## Finding the volume per atom that sets the pressure of BAs (zinc blende)

This search looks for the volume per atom at which the pressure of BAs (zinc blende) comes to -0.2 GPa, within 0.2 GPa. Each run uses r2SCANh in the unnamed code. Only the values 12.809, 13.354, 13.626, 13.684 and 14.171 Å³ can be sampled in the calculations.

The starting point is 12.809 Å³. It gives 10.0 GPa. The last value was too high. It is known that a smaller volume means a higher pressure. This points to 13.354 Å³ as the next setting. The run gave 2.9 GPa. A linear estimate from the last two runs puts the target near 13.592 Å³. The closest setting is 13.626 Å³. It gives -0.3 GPa. The value is within the tolerance. No further runs are needed. The search took three runs.

Below is the full list of runs, in the order in which they were made.

\begin{tabular}{lr}
\hline
volume per atom (Å³) & pressure (GPa) \\
\hline
12.809 & 10.0 \\
13.354 & 2.9 \\
13.626 & -0.3 \\
\hline
\end{tabular}